The search concerns 13 crystals that contain germanium. The aim is to find one with a minimum direct gap of 1.21 eV ± 0.20 eV, calculating the candidates one at a time with LDA in SIESTA. The table lists the volume per atom of each candidate, taken from earlier calculations.

| candidate | volume per atom (Å³) |
|---|---|
| KGaGeO4 (P6_3) | 15.03 |
| Si3Ge2SnN8 (C2/m) | 9.61 |
| Cd2SiGeO6 (R3) | 10.66 |
| GeSb2Te3Se (R3m) | 28.61 |
| Ge4Te3Se (C2/m) | 24.60 |
| SiGe5 (Imm2) | 22.16 |
| GeS2 (CdI2 type) | 18.78 |
| WGeO5 (I4mm) | 16.03 |
| Zr2SiGeO8 (I-4m2) | 11.12 |
| Hf2SiGeO8 (I-4m2) | 10.89 |
| ZrGeO3 (cubic perovskite) | 13.44 |
| ScGeBiTe4 (R3m) | 29.33 |
| Si3GeO8 (C2/m) | 8.08 |

Previous results for crystals that contain germanium relate the two properties. Those with a larger volume per atom mostly have a smaller minimum direct gap, and this directs the choice.

The search starts with ScGeBiTe4, which gives 0.69 eV.

The value lies below the target. Next comes GeSb2Te3Se, which has a smaller volume per atom, namely 28.61 Å³, and gives 0.30 eV.

The result for GeSb2Te3Se moved away from the target, against the rule of thumb. The volume per atom is evidently not all that counts. The search continues. To raise the value, a candidate with a smaller volume per atom is taken: Ge4Te3Se, at 24.60 Å³. The result is 0.24 eV.

Contrary to the expected tendency, Ge4Te3Se lies further from the target than before. The volume per atom alone does not decide the outcome, and the search goes on. Since the value is too low, the search moves to a smaller volume per atom. GeS2, with 18.78 Å³, gives 1.09 eV.

The result matches the target of 1.21 eV within the tolerance. This crystal is the one looked for.